Our goal is a crystal with a minimum direct gap of 6.62 eV, allowing 0.20 eV either way. There are 14 crystals of space group Pm-3m to choose from, and each calculation, done with PBE in Quantum ESPRESSO, covers one of them.

From earlier calculations we already know the formation energy of every candidate:

```
candidate,formation energy (eV/atom)
K8Te3Se,-1.0444
BaSr3F8,-3.9114
Sr3CdF8,-3.4824
Ba3CaF8,-3.8528
Rb4Br3Cl,-1.8781
Ba3PbF8,-3.5017
Ba3CaCl8,-2.5480
Ba3CaBr8,-2.2680
Sr3CaF8,-3.9270
Mg3PbF8,-3.0087
Sc3InN4,-1.3157
Na4Br3Cl,-1.6937
Ca3PbF8,-3.5268
Ba7CaZr8O24,-3.2652
```

To choose the next candidate, we use a trend from earlier results for crystals of space group Pm-3m: where the formation energy is higher, the minimum direct gap is mostly smaller. We start with Ba3CaF8, which gives 6.11 eV. This is too low, so a crystal with a lower formation energy is chosen next: Sr3CaF8, with a formation energy of -3.9270 eV/atom. It gives 6.75 eV. That matches the target of 6.62 eV, so the search ends with this crystal.